**Finding the pressure that gives TaCr5N6 (P-6m2) the wanted lattice parameter a**

Using UPET 0.3.1 with PET-OMAD-S, I searched for the pressure at which the lattice parameter a of TaCr5N6 (P-6m2) comes to 2.6930 Å, within 0.0020 Å. The settings we could run are 0, 3, 6 and 12 GPa. Nothing in between was computed.

Run 1 at 0 GPa comes out at 2.7275 Å. Pressure usually shortens the lattice parameters. Given that the value is too high, 3 GPa is the sensible next setting, and it gives 2.7181 Å.

A linear estimate gives about 11.0 GPa. The closest available setting is 12 GPa, with 2.6923 Å. Good enough. The search ends here, after three runs in total.